This search covers 16 films with (11-20) faces that contain sulfur. The aim is an ionisation energy of 4.745 eV, within 0.060 eV, calculated with PBE in the unnamed plane-wave code, one crystal after another.

The table lists the mean nearest-neighbour distance of every candidate, taken from earlier calculations.

| candidate | crystal structure | film | mean nearest-neighbour distance (Å) |
|---|---|---|---|
| Cd5SeS4(11-20) | R3m | 8.5 Å | 2.518 |
| Sn2SeS(11-20) | R-3m | 8.4 Å | 2.697 |
| Sn4PbTe2S3(11-20) | R3m | 4.3 Å | 2.746 |
| In4CdAs4S(11-20) | R3m | 6.5 Å | 2.615 |
| NaNdS2(11-20) | R-3m | 4.1 Å | 2.658 |
| Al2CS(11-20) | R3m | 6.9 Å | 2.003 |
| Pb4TeSeS2(11-20) | R3m | 8.8 Å | 2.833 |
| Zn2SeS(11-20) | P3m1 | 5.9 Å | 2.344 |
| CdPbSeS(11-20) | R3m | 6.3 Å | 2.581 |
| Zn3CdS4(11-20) | – | 8 Å, S at the surface | 2.323 |
| Mg3HgSeS3(11-20) | P3m1 | 10.3 Å | 2.453 |
| Hg5Te2S3(11-20) | R3m | 4.4 Å | 2.545 |
| Be3CdTe2S2(11-20) | R3m | 5.9 Å | 2.233 |
| Pb4SeS3(11-20) | R-3m | 6.4 Å | 2.769 |
| Cd2Hg2SeS3(11-20) | P3m1 | 8.5 Å | 2.529 |
| CdHgTeS(11-20) | P3m1 | 8.9 Å | 2.592 |

Earlier results for films with (11-20) faces that contain sulfur show that those with a larger mean nearest-neighbour distance mostly have a lower ionisation energy. This guides the choice of candidates. We begin the search at Cd5SeS4(11-20), which yields 5.947 eV. That is too high, so we move to a crystal with a larger mean nearest-neighbour distance: Pb4TeSeS2(11-20), at 2.833 Å. It gives 4.731 eV. This is the crystal we want, and the search ends.